Selection of a crystal by band gap among crystals of space group R-3

This section searches 15 crystals of space group R-3 for a band gap of 2.65 eV, within 0.20 eV. Calculations are done individually with Quantum ESPRESSO 7.5, using WC. All calculations used geometries relaxed beforehand with r2SCAN.

Known values of the mean atomic mass for all candidates are given in the following table.

| candidate | mean atomic mass (u) |
|---|---|
| ScSbO3 | 42.94 |
| Sr3WO6 | 54.27 |
| BaSc2FeO6 | 37.91 |
| LiAsCl6 | 36.82 |
| RbAlC2O6 | 23.25 |
| ZnGeO3 | 37.20 |
| Ca3WO6 | 40.01 |
| Ba3WO6 | 69.18 |
| ScCu3Se3 | 67.50 |
| LiAlC2O6 | 15.39 |
| CsAlC2O6 | 27.99 |
| KAlC2O6 | 18.61 |
| CaSc2FeO6 | 28.18 |
| Mg3WO6 | 35.27 |
| MgMn4S6 | 39.67 |

The selection uses a trend from earlier results for crystals of space group R-3: where the mean atomic mass is higher, the band gap is mostly smaller.

1. The first candidate is CsAlC2O6. Its band gap comes out as 4.65 eV.
2. Above target. Next is ScSbO3, with a higher mean atomic mass (42.94 u). Result: 2.60 eV.

The crystal therefore matches the target, and no further candidates are needed.